Runs in VASP with PBEsol are used to find the pressure at which the static permittivity of Al2GaAs3 (Imm2) comes to 12.48, to within 0.05. No setting other than 0, 1.5, 3, 4.5 and 6 GPa can be run.

At 3 GPa, the first calculation gives 12.21.

Too low. The direction is not yet known, so a second run is made at 6 GPa. It gives 11.84.

A straight line through the last two runs reaches the target at about 0.8 GPa. The nearest available setting, 1.5 GPa, gives 12.45.

That is within the tolerance, so the search ends here.

The runs so far, listed in the order in which they were carried out.

| pressure (GPa) | static relative permittivity |
|---|---|
| 3 | 12.21 |
| 6 | 11.84 |
| 1.5 | 12.45 |